## Adjusting pressure to obtain a given mean nearest-neighbour distance for Cu (hcp)

At which pressure does the mean nearest-neighbour distance of Cu (hcp) come to 2.543 Å, within 0.002 Å? I settle this with PBE calculations in Quantum ESPRESSO 7.5. I can run the calculations only at the following settings: 0, 3, 6 and 9 GPa.

My first calculation is at 0 GPa, with a result of 2.559 Å. The last run left the value too high. Given that pressure usually brings the atoms closer together, the next setting should be 3 GPa. With it I get 2.543 Å. This is within the tolerance, so I stop here.